The question addressed here is at which biaxial strain in the (001) plane the volume per atom of Si2Ge3Sn (I-4m2) reaches 24.687 Å³, within 0.030 Å³. It is answered by GFN1-xTB calculations in tblite. Within the present scheme, calculations are possible exclusively at -1.5, -0.75, 0, +0.75 and +1.5 %.

The search begins at 0 %, where the value is 24.536 Å³. The current value is too low. It is known that stretching a crystal usually gives it more volume. The search therefore moves to +1.5 %, which yields 24.839 Å³. A linear estimate from the last two runs gives about +0.75 %. Since +0.75 % is the nearest available setting, it is used next, yielding 24.692 Å³. With this result inside the tolerance, the search ends.